The objective was a density of 3.573 g/cm³ (tolerance 0.040 g/cm³) for LiCuCl2 (R-3m), adjusted through the pressure. Runs were done in GPAW with PW91. Runs were possible only at 0, 3, 6, 9 and 12 GPa.

A first calculation at 9 GPa returned 3.977 g/cm³. Because pressure raises the density, and because the value so far was too high, the search continued with 6 GPa. This run gave 3.824 g/cm³.

A straight line through the last two runs reached the target at about 1.1 GPa. The nearest available setting was 0 GPa, which gave 3.436 g/cm³. By linear estimate from the two latest runs, the target lay near 2.1 GPa. The next run used 3 GPa and gave 3.648 g/cm³. No setting met the tolerance. The target of 3.573 g/cm³ lay between the results for the neighbouring settings 0 GPa and 3 GPa, but neither result was close enough. The closest was 3 GPa, with 3.648 g/cm³. Linear interpolation between the two put the target at about 1.9 GPa.